The following question is considered: which of 12 films with (100) faces has an electron affinity of 2.7 eV, within 0.1 eV? The electron affinity is obtained with AM05 in SIESTA 5.4.2, one candidate after another. The structures used here had previously been relaxed with PBE. For each candidate, the band gap has already been calculated. The values are given below.

| candidate | crystal structure | film | band gap (eV) |
|---|---|---|---|
| BaZrS3(100) | Pnma | 10.8 Å | 0.89 |
| In5AsN4(100) | Imm2 | 5.5 Å | 0.49 |
| MgZnO2(100) | C2/m | 6.4 Å | 2.28 |
| LiBeAs(100) | P4/nmm | 9.4 Å | 1.07 |
| CdHg4Se5(100) | I-4m2 | 6.6 Å | 1.03 |
| CsVAs2Te7(100) | C2 | 5.3 Å | 0.28 |
| ZrO2(100) | I4_1/amd | 4.0 Å | 3.88 |
| Mg5TeSe3S(100) | Imm2 | 8.6 Å | 2.19 |
| Pb5SeS4(100) | Immm | 4.3 Å | 1.70 |
| MgO(100) | P4_2/mnm | 11.1 Å | 2.97 |
| ZnSiO3(100) | C2/m | 11.8 Å | 1.30 |
| Zn4HgTeSe4(100) | Imm2 | 6.3 Å | 1.51 |

Among films with (100) faces, earlier results indicate that the electron affinity is mostly smaller where the band gap is larger. The candidates are selected with this in mind.

A value of 2.2 eV results for MgO(100), the first candidate. To raise the result, a crystal with a smaller band gap is required, and MgZnO2(100), with 2.28 eV, is selected. It gives 2.7 eV. This crystal is therefore the one that was sought, and the search ends.